Which of 13 crystals that contain tantalum has a formation energy of -2.9250 eV/atom, within 0.1000 eV/atom? The formation energy is calculated with MACE-MPA-0 in MACE, one candidate at a time.

Earlier calculations give the mean nearest-neighbour distance of each candidate, as listed below.

```
candidate,mean nearest-neighbour distance (Å)
ZrTa2C3 (P-3m1),2.2526
Ca2TaBiO6 (I4/m),2.1314
TaAlB4 (Pmmm),1.9566
Ta3NbO10 (P1),1.9000
TiTaNbC3 (Imm2),2.2000
TaNbC2 (P4/nmm),2.2246
Ta2Cu2P3Cl3 (Amm2),2.4047
ScTaGa2Pd2 (Pmc2_1),2.6029
TaNbN2 (Amm2),2.2158
Ca2ScTaO6 (I4/m),2.1001
TaNbW4 (Cmme),2.7511
ZrTaN2 (P-6),2.1069
TiTaN2 (Amm2),2.1795
```

Earlier results for crystals that contain tantalum link mean nearest-neighbour distance and formation energy: where the mean nearest-neighbour distance is larger, the formation energy is mostly higher. This rule guides the search.

Ta2Cu2P3Cl3 comes first. Its formation energy is -0.4503 eV/atom. That lies above the target. Choosing a smaller mean nearest-neighbour distance leads to Ta3NbO10, at 1.9000 Å, which gives -2.9450 eV/atom. This crystal is the one that was looked for, so the search ends here.